Which share of P replaced by Se gives InB3P4 (P-4m2) a density of states near the Fermi level of 0.26 states/eV per atom, within 0.02 states/eV per atom? To find out, we ran LDA calculations in CP2K 2026.2 at several settings. These calculations start from structures that had previously been relaxed with r2SCAN. The calculations are restricted to the following settings: 0, 6.25, 12.5 and 25 %.

Starting at 0 %, we obtain 0.12 states/eV per atom. The starting setting was at one end of the range, and the value it produced is too low. This leaves only settings on one side to try. We therefore continue with 6.25 %, which yields 0.16 states/eV per atom. Based on a linear estimate through the last two runs, the target should lie at about 21.9 %. At 25 %, the nearest available setting, the result is 0.31 states/eV per atom. Since the results at 6.25 % and 25 % bracket the target, we try 12.5 %, which lies in between, and obtain 0.20 states/eV per atom. The target of 0.26 states/eV per atom lies between the results for 12.5 % and 25 %. These are neighbouring settings, and neither is within the tolerance, so the search stops without a match. Of the two, 25 % is closer, at 0.31 states/eV per atom. Drawing a straight line between the results, the target would be reached at about 19.3 %.